Calculations with MACE-MPA-0 in MACE were run one candidate at a time to find which of 12 crystals that contain tellurium gives a density of 4.6 g/cm³ within 0.1 g/cm³.

The mean atomic mass of each candidate was already known and is listed below.

```
candidate             mean atomic mass (u)
Cd2Hg2TeS3 (P3m1)                      106
TiSnAs2Te2 (Imm2)                       95
Ge2Sn2Te3Se (P4/mmm)                   106
Sc2AsTe (R-3m)                          73
CdSiTeC (P3m1)                          70
MnPbTe2 (C2/m)                         129
Mg2Zn3CdTe2Se4 (Cm)                     77
LiTaTeO6 (Imma)                         46
La4P2Te3 (P-6m2)                       111
Sn2TeS (P4/mmm)                         99
Mg2Te3O8 (C2/c)                         43
Pb3Te2Se (I4/mmm)                      159
```

Earlier results for crystals that contain tellurium showed that those with a higher mean atomic mass mostly had a higher density. This trend was used to choose the next candidate.

1. The first candidate was La4P2Te3, with a density of 5.2 g/cm³.
2. Too high. The next candidate, TiSnAs2Te2, had a lower mean atomic mass (95 u) and gave 6.3 g/cm³.
3. Against expectation from the mean atomic mass, the result for TiSnAs2Te2 moved away from the target. The search was continued. Since the value exceeded the target, Mg2Te3O8 was chosen for its lower mean atomic mass of 43 u. The result was 4.7 g/cm³.

This crystal fulfilled the target, 4.6 g/cm³, and the search ended after three runs.